Target: a maximum zone-centre phonon frequency without LO shift of 86.01 cm⁻¹ for CsPbIBr2 (P4/mmm), within 0.20 cm⁻¹. To get there, the biaxial strain in the (100) plane is changed and each run is calculated in GPAW 26.7.0 with PBEsol. Runs can be done only at -0.8, 0, +0.8 and +1.6 %.

Starting at 0 %, the calculation gives 86.51 cm⁻¹. Too high so far, and one run does not show which way to go. A second run at +1.6 % gives 85.61 cm⁻¹. Straight-line estimate: +0.89 %. The run at +0.8 %, nearest to it, yields 86.09 cm⁻¹. Target reached, and the search ends after three runs.